AlGa2In2P5 (Cm): the share of P replaced by As required for a prescribed band gap

Calculations at the PBEsol level in VASP were used to locate the share of P replaced by As at which AlGa2In2P5 (Cm) attains a band gap of 0.58 eV, to within 0.06 eV. Runs can be carried out only at 0, 40, 60, 80 and 100 %, with no intermediate settings.

Starting at 40 %, we obtain 0.84 eV. Being too high, this value called for a second run to establish the direction, and at 0 % we find 1.36 eV. A straight line through the last two runs reaches the target at about 60 %. The nearest available setting is 60 %, which gives 0.59 eV. With this result inside the tolerance, the search stops, having taken three runs in total.